# Longitudinal speed of sound of NbP (I4_1md) as a function of pressure

Calculations with VASP at the PBEsol level are used to find the pressure at which NbP (I4_1md) has a longitudinal speed of sound of 7.54 km/s ± 0.02 km/s. Calculations are available only at 0, 3, 6 and 12 GPa.

At 0 GPa, the first calculation yields 7.32 km/s.

After the first run, at a boundary setting, the value fell short of the target. The search continues on the one remaining side with 3 GPa, which yields 7.44 km/s.

A linear estimate based on the last two runs gives 5.5 GPa. The closest available setting is 6 GPa. It yields 7.55 km/s.

The result matches 7.54 km/s within the tolerance. The search ends after three runs.